To find the biaxial strain in the (001) plane at which Be2Si (antifluorite) has a strain normal to the plane of −0.66 % (within 0.10 %), I ran a series of PBEsol calculations in GPAW. Runs are possible at -1, -0.5, +0.5 and +1 % and at no other settings.

At +1 %, the calculation gives −1.26 %.

At this point the result is too low. It is known that a crystal that is stretched in a plane usually gets thinner across it, so the search moves to +0.5 %. This gives −0.64 %.

This lies within the tolerance, so the search ends here.

By interpolating the calculated results, the setting for exactly −0.66 % comes out at approximately +0.516 %.